### Which pressure gives the target volume per atom in Ge3SnTe4 (Pmmm)

The question is what pressure brings the volume per atom of Ge3SnTe4 (Pmmm) to 27.50 Å³, give or take 0.05 Å³. It is settled by r2SCAN calculations in VASP 6.6.1. No setting other than 0, 0.5, 1 and 2 GPa can be run.

The search begins at 0 GPa, which gives 28.04 Å³. 0.5 GPa is tried next because the value so far is too high and pressure lowers the volume per atom. The result is 27.78 Å³. A straight line through the two latest points meets the target at roughly 1.04 GPa. Next is 1 GPa, the nearest available, giving 27.53 Å³. The result is within the tolerance. The search is complete after three runs.